Screening crystals that contain sulfur for a target effective electron mass

This search looks for a crystal with an effective electron mass of 0.100 mₑ, within 0.010 mₑ, among 12 crystals that contain sulfur. The effective electron mass is calculated with PBE+D3 in PySCF, one candidate at a time. PBE+D3(BJ) was used for an earlier relaxation of the crystal structures. The following table lists the band gap of each candidate. These values come from earlier calculations.

```
candidate,structure,band gap (eV)
Se5S4,P1,0.94
SnS2,CdI2 type,1.11
Bi2SbAsS4I4,Pm,1.27
GaInS2,P-6m2,0.97
BiAsS2I2,Pmc2_1,1.35
In2SeS,P-3m1,0.52
GaInS2,Pm,0.98
Ga4SeS3,P3m1,1.32
Bi3SbS6,R3m,0.45
In2SeS,P6_3mc,0.53
In4Se3S,Cm,0.40
HgSnS3,R-3,0.52
```

In earlier results for crystals that contain sulfur, the band gap and the effective electron mass mostly rise together. Candidates with a larger band gap are therefore expected to have a larger effective electron mass. This guides the choice. The search begins with BiAsS2I2, which gives an effective electron mass of 0.302 mₑ. The result lies above the target. The search moves to a smaller band gap. The next candidate is In2SeS (P6_3mc), with 0.53 eV. It yields 0.103 mₑ. The sought crystal has been found. No further candidates are checked.